We seek the pressure at which CF4 (C2/c) attains a lattice parameter c of 8.0080 Å to within 0.0800 Å, determining it through rVV10 calculations in the unnamed plane-wave code. It should be kept in mind that the available settings are limited to 0, 2, 4, 6 and 8 GPa.

At 0 GPa, the initial calculation yields 8.1933 Å. The result so far was too high, and since pressure usually shortens the lattice parameters, the next run used 4 GPa, which gave 7.5797 Å.

The last two results, joined by a straight line, point to a setting of about 1.2 GPa. The nearest one, 2 GPa, gives 7.7804 Å. The search thus closed without success. Between the adjacent settings 0 GPa and 2 GPa the result passes through the target of 8.0080 Å, yet neither of them lies within the tolerance. The nearer is 0 GPa, which gives 8.1933 Å, and linear interpolation between the two results points to a setting of about 0.9 GPa.